The question addressed here is which thickness of a film with (100) faces gives NiPdSiGe (Pmn2_1) a work function of 4.429 eV, with a tolerance of 0.003 eV. The answer is obtained from PBE calculations in SIESTA 5.4.2. The set of admissible settings is restricted to 5, 6.7, 8.4 and 10 Å.

The search begins at 8.4 Å, where the result is 4.423 eV. The result lies below the target. To establish which way the value moves, a further run is made at 5 Å. It yields 4.313 eV.

The last step went in the wrong direction, so the next run is made on the other side, at 10 Å. It gives 4.431 eV. This result is within the tolerance, and the search ends after three runs.